### Screening crystals that contain tin for a specified band gap

The target is a band gap of 1.67 eV, within 0.20 eV, among 12 crystals that contain tin. Calculations with HSE06 in VASP 6.6.1 were done for one candidate at a time.

The table below lists the volume per atom of each candidate, taken from earlier calculations.

```
candidate	structure	volume per atom (Å³)
MgAg2SnTe4	I-42m	33.7
ZnCuAgSnSe4	P1	25.0
MgAg2SnTe4	Aem2	33.8
CaSn2O5	C2/c	14.1
Be2SiSnSb4	I-4	26.1
CaSnO3	R-3	13.4
CdAg2SnS4	Pmn2_1	24.8
MgHgSn2As4	I-4	27.9
BaSnF6	R-3m	15.4
Pd3Sn	Fm-3m	16.1
Sn2SeS3	R-3m	24.4
SnPbO3	I4/mcm	13.4
```

Previous results indicate that, for crystals that contain tin, those with a larger volume per atom tend to have a smaller band gap. I used this to select the candidates. First, BaSnF6 was calculated, and the result is 7.51 eV. Since the result is too high, I moved to MgAg2SnTe4 (Aem2), whose volume per atom is larger at 33.8 Å³, and this gives 0.83 eV. A linear estimate based on the last two results suggests a volume per atom of about 31.5 Å³. Of the remaining crystals, MgAg2SnTe4 (I-42m) (33.7 Å³) lies nearest to this, and its result is 0.88 eV. Since the result is too low, I moved to MgHgSn2As4, whose volume per atom is smaller at 27.9 Å³, and this gives 0.43 eV. Contrary to the rule of thumb, MgHgSn2As4 is further from the target, so other factors besides the volume per atom must play a part. The search continues. Since the result is too low, I moved to Sn2SeS3, whose volume per atom is smaller at 24.4 Å³, and this gives 1.66 eV. As this falls within the tolerance, this crystal is the one sought, and no further crystals were examined.